### A search by density among crystals that contain tantalum

Which of 11 crystals that contain tantalum has a density of 12.548 g/cm³, within 0.300 g/cm³? We calculate the density with MACE-MPA-0 in MACE 0.3.16, one candidate at a time.

For every candidate, we already know the mean atomic mass, listed here:

| candidate | mean atomic mass (u) |
|---|---|
| Li2TaVO6 (R3) | 34 |
| ScTaO4 (Pnc2) | 48 |
| Ta6WC7 (C2/m) | 97 |
| TaRu3 (Cu3Au type) | 121 |
| HfTaC2 (P2/m) | 96 |
| Ca2LaTaO6 (I4/m) | 50 |
| Ta2Ge2O7 (Fd-3m) | 56 |
| ScTaO4 (P-4m2) | 48 |
| TaRu2Ge (P4/mmm) | 114 |
| TaCo6W (P4/mmm) | 90 |
| Ta4NbMo (C2/m) | 152 |

To choose among the candidates, the search uses what earlier results show for crystals that contain tantalum, namely that a higher mean atomic mass mostly comes with a higher density.

1. We begin with Ta6WC7 and obtain 14.487 g/cm³.
2. This is too high, so the next candidate has a lower mean atomic mass: TaCo6W, with 90 u. It gives 12.497 g/cm³.

This value meets the target of 12.548 g/cm³, so the search has found its crystal.